**Choosing the pressure for a desired lattice parameter a in WAsBr (P-6m2)**

The target is a lattice parameter a of 3.136 Å for WAsBr (P-6m2), with a tolerance of 0.002 Å, and the setting to be varied is the pressure. The calculations are done with rev-vdW-DF2 in VASP. It should be kept in mind that the runs are restricted to the settings 0, 1, 2 and 4 GPa.

The initial run is made at 2 GPa and gives 3.128 Å. So far the value is too low. Since pressure usually shortens the lattice parameters, the next setting should lie on the side that corrects this, and 1 GPa was chosen. It gave 3.137 Å. This is close enough to the target to end the search, which took two runs in total.